The question was at which biaxial strain in the (0001) plane the density of Y2AlIn2N5 (R-3m) reaches 6.476 g/cm³, to within 0.010 g/cm³. I've tried to answer it with PBEsol calculations in VASP. The set-up only allows runs at 0, +1, +2 and +3 %, so I can't check any intermediate values.

At 0 %, the starting point, the result was 6.755 g/cm³. Because stretching a crystal usually lowers its density, a value that is too high tells you which side of the range to search. I therefore went to +1 % and got 6.660 g/cm³. Drawing a straight line through the last two results gives about +2.9 % for the target. The closest setting I could use was +3 %, and there the result was 6.477 g/cm³. That falls within the tolerance, so no further runs were needed.

I've listed every run below in the order it was carried out.

| strain (%) | density (g/cm³) |
|---|---|
| 0 | 6.755 |
| 1 | 6.660 |
| 3 | 6.477 |